At which strain along [001] under uniaxial stress does the volume per atom of LiZnP (half-Heusler) reach 14.833 Å³, within 0.008 Å³? We answer this with a series of LDA calculations in SIESTA. Only the settings -0.5, 0, +0.5 and +1 % were available for the calculations, and any answer must be drawn from them.

Starting at 0 %, the calculation returns 14.783 Å³. The value so far was too low. Because stretching a crystal usually gives it more volume, the next run used +0.5 %, which gave 14.818 Å³. The last step went the right way but not far enough, so the next run is at +1 %, further on. It gives 14.856 Å³. The search ended without a match. The target of 14.833 Å³ lies between the results for +0.5 % and +1 %, which are adjacent among the available settings, yet both miss it by more than the tolerance. The nearest result is 14.818 Å³, for +0.5 %, and linear interpolation places the target at about +0.70 %.